**The minimum direct gap of crystals of three elements and the search for a wanted value**

Which of 13 crystals of three elements has a minimum direct gap of 3.687 eV, within 0.100 eV? Calculations with PBEsol+U in VASP 6.6.1 answer this, one candidate at a time. The geometries on which these values rest were obtained earlier by relaxation with r2SCAN. The candidates are listed below together with their mean atomic mass, which is known already.

| candidate | mean atomic mass (u) |
|---|---|
| VGa3O7 (R3m) | 33.83 |
| SiCO4 (Imm2) | 17.35 |
| Zr3HfO8 (C222) | 48.35 |
| RbCuO (I4/mmm) | 55.00 |
| KCuO (I4/mmm) | 39.55 |
| HfPbO3 (Amm2) | 86.74 |
| SiGeO4 (Imm2) | 27.45 |
| HfSi3O8 (C222) | 32.56 |
| ZrTi3O8 (P2/m) | 30.23 |
| CdZnS2 (Pmn2_1) | 60.48 |
| CuSbF4 (R-3m) | 43.55 |
| HfSiO4 (Imm2) | 45.10 |
| ZnCdSe2 (Pmn2_1) | 83.93 |

Earlier results for crystals of three elements show that those with a higher mean atomic mass mostly have a smaller minimum direct gap. This guides the choice among the candidates.

1. The first candidate is KCuO, whose minimum direct gap comes out as 1.852 eV.
2. To raise the result, a crystal with a lower mean atomic mass is chosen, namely SiCO4 at 17.35 u, and it yields 5.548 eV.
3. Joining the last two results by a straight line suggests a mean atomic mass of about 28.53 u for the target. Among the crystals not yet calculated, SiGeO4, with 27.45 u, lies nearest, and its result is 4.239 eV.
4. Taking the last two results as lying on a straight line, one expects the target near a mean atomic mass of 31.71 u. We therefore calculate HfSi3O8, whose mean atomic mass of 32.56 u is the closest left, and obtain 4.816 eV.
5. Contrary to the rule of thumb, HfSi3O8 takes the result further from the target, which shows that the mean atomic mass is not the only factor at work. We continue the search all the same. As the last result is too high, we move to VGa3O7, whose mean atomic mass is higher at 33.83 u, and obtain 3.655 eV.

That agrees with 3.687 eV within the tolerance, so this crystal is the one we were looking for.